Adjusting the strain along [1-100] under uniaxial stress to reach a target density in SnC (P6_3mc)

At which strain along [1-100] under uniaxial stress does the density of SnC (P6_3mc) reach 6.59 g/cm³? We allow a tolerance of 0.01 g/cm³ and find the answer with WC calculations in SIESTA. Only the following settings are open to us for calculations: -3, -1.5, 0, +1.5 and +3 %. Any answer must come from one of these.

We begin at +1.5 %. This first run gives 6.57 g/cm³.

At this point the result is too low. Here a basic fact helps us: stretching a crystal usually lowers its density. Following it, we choose 0 % for the next run and obtain 6.63 g/cm³.

Here no available setting gives the target. The neighbouring settings 0 % and +1.5 % give results on either side of 6.59 g/cm³, yet both fall outside the tolerance. The nearest result comes from +1.5 %, which gives 6.57 g/cm³. If we draw a straight line between the two results, it meets the target at about +1.0 %.